**Search for the biaxial strain in the (0001) plane that sets the density of NaBeSb (P6_3/mmc)**

Using PBEsol in Quantum ESPRESSO 7.5, runs at several settings of the biaxial strain in the (0001) plane are made until the density of NaBeSb (P6_3/mmc) lies within 0.010 g/cm³ of 3.836 g/cm³. Calculations are available only at -2.4, -1.6, -0.8 and 0 %.

We start at 0 %, which gives 3.762 g/cm³. Given that stretching a crystal usually lowers its density and that the present value is too low, the next run uses -1.6 %. Its result is 3.856 g/cm³. Since the results at -1.6 % and 0 % bracket the target, a run at -0.8 % follows. It gives 3.808 g/cm³. Between the adjacent settings -1.6 % and -0.8 % the result crosses 3.836 g/cm³, but neither run is within the tolerance. Of the two, -1.6 % comes closest with 3.856 g/cm³. Interpolating linearly, the target would be reached near -1.27 %.